We determine the share of Se replaced by S at which the volume per atom of AlAgSe2 (I-42d) reaches 20.77 Å³ within 0.20 Å³, using PBEsol calculations in the unnamed plane-wave code. Calculations are available only at the following settings: 0, 25, 50, 75 and 100 %.

The first run, at 25 %, gives 23.11 Å³.

The result is above the target. A single run does not indicate the direction, so 75 % is tested next, giving 21.46 Å³.

The linear estimate is 96 %. The nearest setting, 100 %, is calculated next and gives 20.68 Å³.

This lies within the tolerance, and the search ends.

All runs described above are listed below in the order performed.

```
share replaced (%)	volume per atom (Å³)
25	23.11
75	21.46
100	20.68
```